**Searching among crystals that contain scandium for a chosen longitudinal speed of sound**

Which of 16 crystals that contain scandium reaches a longitudinal speed of sound of 6.5 km/s, within 0.2 km/s? We compute candidates one by one using PET-OMAD-S in UPET 0.3.1.

Below, the table gives each candidate with its mean nearest-neighbour distance from earlier calculations.

| candidate | structure | mean nearest-neighbour distance (Å) |
|---|---|---|
| ScPtSb | half-Heusler | 2.73 |
| Sc4InN5 | I4/m | 2.19 |
| ScB2C2 | P4/mbm | 1.71 |
| Sc3Al2GaN6 | R3 | 1.95 |
| YSc2N3 | Immm | 2.25 |
| ScTiRu2 | P4/mmm | 2.68 |
| YScNi2Bi2 | P-4m2 | 2.71 |
| ScRh6Te2C2 | Pm | 2.17 |
| ScNi2Si2 | I4/mmm | 2.38 |
| ScCuSn | half-Heusler | 2.66 |
| YScS2 | P4/mmm | 2.66 |
| MgSc2AlAg4 | P4/nmm | 2.83 |
| Y9ScIn2N12 | C2/m | 2.37 |
| Y3ScCu4 | Im-3m | 2.92 |
| ScNiBi | half-Heusler | 2.67 |
| ScAl2In3N6 | P3m1 | 2.01 |

The choice follows a trend from earlier results: in crystals that contain scandium, the mean nearest-neighbour distance and longitudinal speed of sound mostly move in opposite directions, so a larger mean nearest-neighbour distance points to a lower longitudinal speed of sound. We start with Y3ScCu4 and get 4.5 km/s. Since the value is too low, we try ScCuSn, which has a smaller mean nearest-neighbour distance (2.66 Å). Result: 4.9 km/s. That is too low, so we move to a crystal with a smaller mean nearest-neighbour distance: Y9ScIn2N12, at 2.37 Å. It gives 7.0 km/s. We fit a straight line to the last two results and find a mean nearest-neighbour distance of about 2.44 Å. Among the rest, ScNi2Si2 (2.38 Å) is nearest. It gives 6.4 km/s. That settles it. This crystal is the one sought, found after four runs.